# Finding the pressure that gives KLaZrTiO6 (P2/m) a chosen change in volume per atom

At what pressure is the change in volume per atom of KLaZrTiO6 (P2/m) equal to -2.193 %, within 0.200 %? PBE calculations in Quantum ESPRESSO give the answer. The search is limited to 1.5, 3, 4.5 and 6 GPa, as runs at other settings are not possible.

A run at 1.5 GPa yields -0.919 %. Starting at the extreme setting left a value that is too high. Every remaining setting lies on one side. The next run uses 4.5 GPa and gives -2.639 %.

Since the target falls between 1.5 GPa and 4.5 GPa, a run at 3 GPa follows. It gives -1.798 %. Neither neighbour is within the tolerance: 3 GPa and 4.5 GPa bracket -2.193 % but both miss. Closest: 3 GPa, at -1.798 %. A straight line between the two gives roughly 3.7 GPa.